## Search over share of Li replaced by K for the mean nearest-neighbour distance of LiF (rock salt)

Looking for the share of Li replaced by K that gives LiF (rock salt) a mean nearest-neighbour distance of 2.43 Å (within 0.03 Å). Using PBEsol in Quantum ESPRESSO 7.5. Settings are limited to 0, 25, 50, 75 and 100 %. Other values cannot be run.

First run at 25 %: 2.30 Å. Too low. One run does not show which way to go. Second run at 0 %: 2.00 Å. Wrong way. Tried the other side, at 50 %: 2.45 Å. This meets the target of 2.43 Å. Done after three runs. Interpolated: 2.43 Å exactly at about 46.7 %.